The task is to find, among 11 crystals that contain scandium, one with a shear modulus of 169.57 GPa, to within 3.00 GPa. Each candidate needs its own PET-OMAD-S calculation in UPET.

We start from known values. The next table gives the formation energy of each candidate from earlier work.

```
candidate	structure	formation energy (eV/atom)
Sc4Cu2AsPSe4	C222	-0.9310
ScAlInN3	Cm	-1.0515
Y6ScGaN8	R-3m	-1.6483
Sc3Cu2AuSi3	Amm2	-0.7713
ScZnInC2	P-4m2	0.5210
ScIn2N3	P3m1	-0.5801
Y2Sc3In3N8	Cmm2	-1.1498
MgSc2AlAg4	P4/mmm	-0.3246
Sc2Al3In3N8	Cmm2	-0.9306
Sc2TaNbN4	P3m1	-1.7855
MgSc2AlAg4	P4/nmm	-0.3271
```

We pick candidates with a simple rule that holds for crystals that contain scandium: a higher formation energy usually comes with a lower shear modulus. The search begins with MgSc2AlAg4 (P4/mmm). The calculation yields a shear modulus of 30.37 GPa. The value is too low. Next is Sc2TaNbN4, whose formation energy of -1.7855 eV/atom is lower, and the result is 168.11 GPa. The value is close enough to 169.57 GPa, so this crystal is the answer.